Finding the strain along [001] under uniaxial stress that gives PtSi (Pnma) the wanted density

Using PET-OMat-S in UPET, we looked for the strain along [001] under uniaxial stress at which the density of PtSi (Pnma) comes to 12.100 g/cm³, allowing a deviation of 0.007 g/cm³. Calculations are available only at 0, +1, +2 and +3 %, so the answer is limited to these settings.

We started at +2 %, which gives 12.011 g/cm³. It is known that stretching a crystal usually lowers its density. As the value so far is too low, the search turned to 0 %, where the result was 12.104 g/cm³. The target, 12.100 g/cm³, is thus reached within the tolerance after two runs, and the search ends.